### Finding a crystal with a chosen effective hole mass among crystals that contain lithium

Our task is to find, among 13 crystals that contain lithium, a crystal whose effective hole mass is 0.9 mₑ, within 0.1 mₑ. We use rev-vdW-DF2 in CP2K 2026.2 and calculate one candidate after another. Here is the band gap for each candidate, as found in earlier calculations:

```
candidate             band gap (eV)
Li5PS4Cl2 (Amm2)               2.53
BaLiSb (P-6m2)                 0.61
LiZnPSe4 (I-4)                 1.35
LiGaSe2 (I-42d)                1.87
LiGaSeS (I2_12_12_1)           2.29
LiGaS2 (I-42d)                 2.75
LiTeH (Pmc2_1)                 1.89
LiInSeS (I2_12_12_1)           1.71
LiAuH2S2 (Pm)                  0.69
Li2Ga2SeS3 (C2)                2.48
LiI (rock salt)                4.14
BaLiBi (P-6m2)                 0.35
Rb3LiI4 (Pm-3m)                3.01
```

We can use a trend seen in earlier results for crystals that contain lithium. Those with a larger band gap mostly have a larger effective hole mass, which tells us where to look.

We start with LiInSeS. Its effective hole mass comes out as 0.5 mₑ. Too low. So we look for a larger band gap and choose Rb3LiI4, at 3.01 eV. Its result is 0.9 mₑ. So the answer is Rb3LiI4, with a value of 0.9 mₑ. That took two runs in all.